This report covers a search for the thickness of a film with (001) faces that gives GaN (rock salt) a mean nearest-neighbour distance of 2.1051 Å within 0.0003 Å, based on PET-OMat-S calculations in UPET. Only 6.4, 8.5, 10.7 and 12.8 Å are available as settings for the runs.

At 12.8 Å, the first calculation yields 2.1143 Å.

With 8.5 Å, the next run gives 2.1051 Å. This follows from the first run, which used the outermost setting and returned a value that was too high, so only one side of the range was left to search.

The search ends here, since the result is close enough to the target. Total: two runs.